### Screening of crystals that contain silicon for a target density

We searched 11 crystals that contain silicon for a crystal whose density equals 11.1 g/cm³ to within 0.2 g/cm³, calculating one candidate at a time with r2SCAN in GPAW. The following table gives the mean atomic mass of each candidate, which was available beforehand.

```
candidate,structure,mean atomic mass (u)
CoPt3Si4,Pm,94.56
NiPdSi2,P2_1,55.32
ZrHfCo4Si4,P4/mmm,61.78
RuSi,CsCl type,64.58
HfTi2NbSi4,Pmmm,59.93
NbMoSi4,Cmme,50.20
SiC3,P-4m2,16.03
Si3Ge4Sn,Pmm2,61.69
SiGe,C2/c,50.36
Si6Ge3Sn2C,Cm,52.99
SiGe3O8,P2/m,31.16
```

For crystals that contain silicon, previous results indicated that a higher mean atomic mass was mostly accompanied by a higher density. This trend was used to choose the next candidate.

The initial candidate, SiGe, gave a density of 3.9 g/cm³. The result was too low, so a crystal with a higher mean atomic mass was chosen next: CoPt3Si4, with a mean atomic mass of 94.56 u. It gave 11.1 g/cm³. The target was reached with CoPt3Si4, which gave 11.1 g/cm³ after two runs in total.